The target is a volume per atom of 9.111 Å³ for MgCO3 (R-3c), with a tolerance of 0.020 Å³. The setting varied is biaxial strain in the (10-10) plane. Each run is an LDA calculation in CP2K 2026.2. The choice of setting is limited to -0.8, 0, +0.8 and +1.6 %.

At +0.8 %, the first result is 9.207 Å³. The value so far is too high. It is known that stretching a crystal usually gives it more volume. The next setting is therefore 0 %. It gives 9.102 Å³. The result meets the target within the tolerance. No further runs are needed. By interpolation, exactly 9.111 Å³ corresponds to about +0.069 %.